Li2InPb (Heusler): finding the biaxial strain in the (001) plane that gives the wanted mean nearest-neighbour distance

I want to know at which biaxial strain in the (001) plane the mean nearest-neighbour distance of Li2InPb (Heusler) reaches 3.0169 Å, within 0.0020 Å. I answer this with r2SCAN calculations in VASP 6.6.1. The available runs cover 0, +1, +2 and +3 % and nothing in between.

I start at 0 % and get 2.9858 Å. At this point the value was too low, and it is known that stretching a crystal usually moves its atoms apart. Following that, I tried +1 %, which gave 2.9950 Å. A linear estimate gives about +3.4 %. The nearest available setting is +3 %, and there the value is 3.0164 Å. This result meets the target within the tolerance, and three runs were enough.